# Bulk modulus among crystals that contain tin

We have 13 crystals that contain tin. We want one whose bulk modulus is 45 GPa, give or take 3 GPa. Candidates are calculated one by one with PET-OMat-S in UPET.

We start from known values. Earlier calculations give the mean nearest-neighbour distance listed here for each candidate.

| candidate | mean nearest-neighbour distance (Å) |
|---|---|
| Si5GeSn2 (R3m) | 2.44 |
| TiSnS4 (Imma) | 2.48 |
| Ti2SnPbO6 (Fm-3m) | 2.14 |
| CuAuSn2 (Pmma) | 2.72 |
| Cs2SnPbI6 (Pmn2_1) | 3.34 |
| Co2Sn3Pb (Fmm2) | 2.76 |
| In2CuAuSn6 (C2) | 2.81 |
| KSnAs (P6_3mc) | 2.95 |
| BaHg2SnSe4 (I222) | 2.73 |
| NiSnTe2 (R-3m) | 2.79 |
| Sn3TeSe2 (P-3m1) | 3.06 |
| Cu3Au3Sn2 (Pm) | 2.71 |
| Cu3AuSn4 (C2/m) | 2.64 |

Earlier results for crystals that contain tin show a pattern. Those with a larger mean nearest-neighbour distance mostly have a lower bulk modulus. This guides our choice. Start with Co2Sn3Pb. The calculated bulk modulus is 85 GPa. The result is above the target. We move to Sn3TeSe2, with a larger mean nearest-neighbour distance of 3.06 Å. Its result is 44 GPa. This crystal meets the target of 45 GPa. The search is complete.